Tuning the biaxial strain in the (001) plane to reach a chosen mean nearest-neighbour distance for HfVO4 (Cmmm)

The exercise asked at which biaxial strain in the (001) plane the mean nearest-neighbour distance of HfVO4 (Cmmm) reached 1.9777 Å, within 0.0030 Å. Calculations with PBEsol in VASP were used to answer it. Runs could be carried out only at -3, -1.5, 0, +1.5 and +3 %, so the search was restricted to these settings.

We began at −1.5 % and obtained 1.9379 Å. Given a value that was too low, and given that stretching a crystal usually moves its atoms apart, the search moved to +1.5 %. The calculation returned 1.9649 Å.

A straight line through the last two runs reached the target at about +2.9 %. The nearest available setting was +3 %, which gave 1.9767 Å. This was within the tolerance of the target, and the search ended after three runs.